Which of 12 crystals that contain germanium has a band gap of 2.29 eV, within 0.20 eV? I calculated the band gap with PBE0@PBE in GPAW, one candidate at a time. Before the calculations, the crystal structures had been relaxed with PBE.

Below, each candidate is listed with its known mean atomic mass.

| candidate | structure | mean atomic mass (u) |
|---|---|---|
| Ge4Te3Se | R3m | 94.0 |
| ZnGeO2 | Pmn2_1 | 42.5 |
| Ge3SnO8 | P3m1 | 38.7 |
| ZnGa2Cd2GeO8 | Cm | 45.0 |
| SiGeO4 | P-3m1 | 27.5 |
| Ga2Cd3GeO8 | Cm | 48.4 |
| GeO2 | Cc | 34.9 |
| SiGeSn2O8 | Immm | 38.8 |
| GeSnO4 | Pnc2 | 42.6 |
| SiGe5N8 | Pm | 35.9 |
| Si3GeO8 | P2/m | 23.7 |
| Si2Ge | C2/m | 42.9 |

I relied on a trend seen in earlier results for crystals that contain germanium: where the mean atomic mass is higher, the band gap mostly falls.

I started with Ge3SnO8, which gives 4.57 eV.

That is too high, so I turned next to a crystal with a higher mean atomic mass: Ga2Cd3GeO8, whose mean atomic mass is 48.4 u. It gives 2.42 eV.

So this is the crystal that the search was meant to find, reached after two runs.